Choosing among crystals that contain zirconium to match a set mean nearest-neighbour distance

Using r2SCAN in VASP 6.6.1, we look through 16 crystals that contain zirconium one by one for a mean nearest-neighbour distance of 2.645 Å, within 0.040 Å. For every candidate, the mean atomic mass is known in advance and is listed below.

| candidate | mean atomic mass (u) |
|---|---|
| ZrPb2O6 (P-3m1) | 66.8 |
| ZrHfTiAlN (Pmma) | 71.7 |
| ZrNbZn2 (Amm2) | 78.7 |
| ZrPt (CsCl type) | 143.2 |
| Zr3TiRe8 (P3m1) | 150.9 |
| Sr2ZrNbO6 (P4/mmm) | 45.5 |
| ZrGe3O8 (Immm) | 36.4 |
| ZrGeO4 (I-4m2) | 38.0 |
| ZrNiSi2 (Pmn2_1) | 51.5 |
| Sc2Zr4GaTe2 (Amm2) | 86.6 |
| PbZrO3 (Pnma) | 69.3 |
| Zr6CN5 (C2/m) | 52.4 |
| ZrHf4GeO12 (I222) | 59.4 |
| ZrCuAgHgS4 (I-4) | 73.9 |
| ZrTiO4 (Pmmn) | 33.8 |
| Sr3ZrRuO7 (I4mm) | 47.3 |

In earlier work on crystals that contain zirconium, the mean nearest-neighbour distance has generally been larger where the mean atomic mass is higher, so we pick candidates with that in mind. For ZrCuAgHgS4, the first candidate, the calculated mean nearest-neighbour distance is 2.381 Å. The value falls short of the target, which points to a higher mean atomic mass. The next candidate is Sc2Zr4GaTe2, with 86.6 u, giving 2.850 Å. The last two results, taken on a straight line, reach the target at a mean atomic mass of approximately 81.0 u. The candidate closest to this value is ZrNbZn2 (78.7 u), for which the result is 2.639 Å. This crystal is the one sought, which ends the search after three runs.